Question: at which share of Zn replaced by Mg does the density of ZnF2 (rutile) reach 4.97 g/cm³, within 0.09 g/cm³? We answer this with PBEsol calculations in VASP. The list of possible settings is fixed: 0, 25, 50, 75 and 100 %. Runs at other settings are not possible.

At 50 %, the first calculation gives 4.06 g/cm³. Too low so far. We do not yet know which way to move, so we test 25 %. This gives 4.49 g/cm³.

Not far enough yet. Continuing in the same direction, we try 0 %. This gives 4.91 g/cm³. This value is close enough to the target of 4.97 g/cm³. The search took three runs.